**Search for a target Debye temperature among crystals that contain bismuth**

This entry documents a search among 12 crystals that contain bismuth for a Debye temperature of 158.7 K (tolerance 6.0 K), evaluating candidates individually with PET-OMat-S in UPET 0.3.1. For reference, the mean nearest-neighbour distances of the candidates, taken from earlier calculations, are as follows.

```
candidate           mean nearest-neighbour distance (Å)
KBi2 (cubic Laves)                               3.5879
LuFeBi2O6 (R3)                                   2.1276
NiPdBiSb (P3m1)                                  2.6720
Sn2Bi2Se5 (Cm)                                   2.8309
AlGaBi2 (I-42d)                                  2.7990
Mn2AlBi (Pmn2_1)                                 2.6111
Eu2MnCrBi4 (Imm2)                                3.1208
ThBi2 (P4/nmm)                                   3.2763
IrBi3 (Im-3)                                     2.7519
K3Bi2SbO9 (P4/mmm)                               2.2501
Al2In3Bi2As3 (R3m)                               2.6535
NaScBi2As2 (Pmm2)                                2.8973
```

Earlier results for crystals that contain bismuth show that those with a larger mean nearest-neighbour distance mostly have a lower Debye temperature. This guides the choice of the next candidate.

For IrBi3, the first crystal calculated, the Debye temperature is 193.3 K.

To bring the result down, a crystal with a larger mean nearest-neighbour distance is chosen, namely Sn2Bi2Se5 at 2.8309 Å, and it yields 168.4 K.

As the result exceeds the target, the next candidate should have a larger mean nearest-neighbour distance. NaScBi2As2, with 2.8973 Å, yields 164.4 K.

The search therefore ends with this crystal, having required three runs in total.